Finding the biaxial strain in the (0001) plane at which Ti4CN3 (R-3m) reaches a target mean nearest-neighbour distance

For Ti4CN3 (R-3m), which biaxial strain in the (0001) plane brings the mean nearest-neighbour distance to 2.099 Å, within 0.002 Å? We calculate it with PBE, using VASP. The settings we can actually compute are -4.5, -3, -1.5 and 0 %, and no others.

The first calculation is at 0 %, and it gives 2.128 Å. So far the result is too high. The physics helps here: stretching a crystal usually moves its atoms apart. Following that, we run -1.5 % and obtain 2.113 Å. Drawing a line through the last two points puts the target near -2.9 %. We take -3 %, the closest option, and get 2.098 Å. This is close enough to 2.099 Å, within the tolerance. The search ends after three runs.

Here are all of those runs together, in the order we ran them.

```json
[
  {"strain (%)": 0, "mean nearest-neighbour distance (Å)": 2.128},
  {"strain (%)": -1.5, "mean nearest-neighbour distance (Å)": 2.113},
  {"strain (%)": -3, "mean nearest-neighbour distance (Å)": 2.098}
]
```